Searching crystals of three elements for a crystal with a chosen minimum direct gap

One of 12 crystals of three elements is wanted with a minimum direct gap of 1.60 eV, within 0.20 eV. Candidates are calculated one at a time with vdW-DF-cx, using SIESTA.

Earlier calculations already provide the volume per atom of each candidate, listed in the table below.

```
candidate,structure,volume per atom (Å³)
PbIF,P4/nmm,26.1
MgCdSe2,R3m,27.9
MgCdSe2,R-3m,21.9
KMgCl3,cubic perovskite,25.0
PbSb2O6,P-31m,15.2
SrTiO3,R-3,13.2
SnPbO3,P4mm,14.2
CaZrF6,Fm-3m,19.6
GaIn5P6,P-4m2,25.3
MgHgSe2,P3m1,28.7
ZrHfO4,P2_1/m,11.1
OsSnSe,Pmn2_1,20.1
```

Past results for crystals of three elements suggest that a larger volume per atom mostly comes with a smaller minimum direct gap. The search leans on that tendency when picking candidates.

The calculation begins with CaZrF6 and returns 6.82 eV. Since the value is above the target, the search moves to a crystal with a larger volume per atom, namely MgHgSe2 (28.7 Å³), which gives 0.45 eV. On a linear estimate from the last two results, the target lies at a volume per atom near 27.1 Å³. MgCdSe2 (R3m), with 27.9 Å³, is the closest of the remaining crystals and gives 1.28 eV. That is too low, so the next candidate should have a smaller volume per atom: PbIF, with 26.1 Å³. It gives 1.60 eV. The result sits close enough to the target to settle the matter, and the search ends with this crystal after four runs.